Determination of the share of Ga replaced by Zn that gives Ga2Te5 (I4/m) a specified maximum gap near the Fermi level

Calculations with r2SCAN in the unnamed code are used to find the share of Ga replaced by Zn that brings the maximum gap near the Fermi level of Ga2Te5 (I4/m) to 1.163 eV within 0.007 eV. Only the following settings can be evaluated: 0, 6.25, 12.5 and 25 %.

The first run, at 6.25 %, gives 1.272 eV. The result lies above the target. To establish the direction, a second run is carried out at 25 %, which yields 1.164 eV. The result is close enough to the target, and the search stops after two runs.